Which of 12 crystals of space group P-6m2 has a bulk modulus of 74.4 GPa, within 10.0 GPa? Candidates are calculated one at a time, using PBEsol in Quantum ESPRESSO 7.5. Known values of the mean nearest-neighbour distance, from earlier calculations, are as follows:

| candidate | mean nearest-neighbour distance (Å) |
|---|---|
| Sr3Te2Se | 3.229 |
| TaNbN2 | 2.192 |
| Ba3Te2Se | 3.395 |
| Sc7Ti | 3.095 |
| RbSr2AsI2 | 3.316 |
| SiC | 1.756 |
| VMo3N4 | 2.120 |
| Li7Zn | 2.850 |
| MgAl7 | 2.845 |
| Ta2WCN2 | 2.184 |
| SiSn | 2.479 |
| Ca3Te2Se | 3.071 |

Among crystals of space group P-6m2, a larger mean nearest-neighbour distance mostly goes with a lower bulk modulus. Earlier results show this. The choice of candidate follows it.

The opening candidate, Ta2WCN2, yields 357.1 GPa.

The result is too high. Next is Sr3Te2Se, with a larger mean nearest-neighbour distance (3.229 Å). It gives 37.5 GPa.

By a linear estimate, the target lies near a mean nearest-neighbour distance of 3.108 Å. The next candidate is Sc7Ti (3.095 Å), the closest left. It gives 62.6 GPa.

Linear estimate for the mean nearest-neighbour distance: about 3.032 Å. Nearest remaining candidate: Ca3Te2Se, at 3.071 Å. Result: 42.9 GPa.

Ca3Te2Se breaks the rule of thumb. Its result lies further from the target. So the mean nearest-neighbour distance is not all that counts. Since the value is too low, we pick MgAl7, whose mean nearest-neighbour distance is smaller at 2.845 Å. The calculation gives 71.7 GPa.

This is the crystal sought. The search ends after five runs.